The biaxial strain in the (11-20) plane at which GaAsO4 (P3_121) reaches a target in-plane stress

Calculations with PBE in VASP 6.6.1 were used to find the biaxial strain in the (11-20) plane at which GaAsO4 (P3_121) has an in-plane stress of 0.964 GPa, within 0.200 GPa. The calculations are limited to -3, -1.5, +1.5 and +3 %.

The first run, at -3 %, gave -2.292 GPa.

So far the result is too low. It is known that more stretching needs more tensile stress. The search therefore moves to +1.5 %. There the value is 1.087 GPa. This meets the tolerance. In total, the search required two runs.